**A search among crystals of three elements for a given effective electron mass**

The question here is which of 11 crystals of three elements has an effective electron mass of 0.384 mₑ, within 0.020 mₑ, where the effective electron mass is calculated with r2SCAN in the unnamed code one candidate at a time. The geometries were taken from an earlier relaxation with PBE+D3(BJ). Earlier calculations already give the minimum direct gap of each candidate, as listed in the table below.

```
candidate        minimum direct gap (eV)
AlCuCl4 (P2/m)                       2.3
AlB3P4 (P-6m2)                       0.8
AlB3As4 (P-6m2)                      0.7
CdSnO2 (P4mm)                        1.3
MgSnO2 (P4mm)                        2.4
AlB3N4 (P-6m2)                       3.6
TaSbBr8 (P2/m)                       0.5
WSeS (P-6m2)                         1.6
In2SeS (P-6m2)                       0.9
B4PN3 (Pmm2)                         1.4
In2SeS (P-3m1)                       1.0
```

To pick candidates, we rely on what earlier results for crystals of three elements show: those with a larger minimum direct gap mostly also have a larger effective electron mass. The search begins with WSeS, at 0.557 mₑ. The target lies below this value. The next crystal should have a smaller minimum direct gap, and In2SeS (P-6m2), at 0.9 eV, is chosen. Its result is 0.139 mₑ. Drawing a straight line through the two latest results suggests a minimum direct gap of roughly 1.3 eV. The closest remaining crystal is CdSnO2, at 1.3 eV, which yields 0.382 mₑ. This crystal meets the tolerance, and the search closes after three runs.